The aim was to find the biaxial strain in the (010) plane at which the density of CdSnO2 (Cm) reached 7.128 g/cm³, within 0.007 g/cm³. This was done with rev-vdW-DF2 calculations in VASP 6.6.1. Only the settings -1.5, -1, -0.5 and 0 % were available for the runs.

Starting at 0 %, the first result was 6.995 g/cm³. The value so far was too low. Since stretching a crystal usually lowers its density, the next run used -1 %, which gave 7.085 g/cm³. Drawing a straight line through the last two results placed the target near -1.48 %. The closest setting available was -1.5 %, and it gave 7.130 g/cm³. The result lay within the tolerance of the target, so the search for 7.128 g/cm³ was complete after three runs.